Finding the biaxial strain in the (0001) plane that gives ZnSiN2 (R3m) a chosen density

This section finds the biaxial strain in the (0001) plane at which ZnSiN2 (R3m) has a density of 5.016 g/cm³, within 0.020 g/cm³. The runs use PBEsol in Quantum ESPRESSO 7.5. The available runs are limited to -2.4, -1.2, 0, +1.2 and +2.4 %.

At 0 %, the first run gives 4.835 g/cm³. The result so far is too low. Since stretching a crystal usually lowers its density, the next setting is -1.2 %. It gives 4.922 g/cm³. A straight line through the last two runs reaches the target at about -2.5 %. The nearest setting available is -2.4 %. It gives 5.012 g/cm³. The result is close enough to the target. The search took three runs.